For CuI (zinc blende), the pressure is sought at which the lattice parameter a equals 5.830 Å to within 0.020 Å. The calculations employ SCAN and were run in GPAW. Runs are possible at 0, 2, 4 and 8 GPa and at no other settings.

The initial run was made at 0 GPa and produced 6.026 Å.

Because pressure usually shortens the lattice parameters, a value that is too high indicates which side of the range to pursue. The run at 2 GPa was chosen on that basis and yields 5.944 Å.

A linear estimate from the last two results places the target at about 4.8 GPa. The run was made at 4 GPa, the closest setting available, and yielded 5.876 Å.

As the last step did not go far enough, though in the right direction, the next setting was 8 GPa. It produced 5.768 Å.

Between the neighbouring settings 4 GPa and 8 GPa the result passes the target of 5.830 Å, yet neither setting lies within the tolerance. The nearest result is that of 4 GPa, namely 5.876 Å. Interpolating linearly, the target would be reached at roughly 5.7 GPa.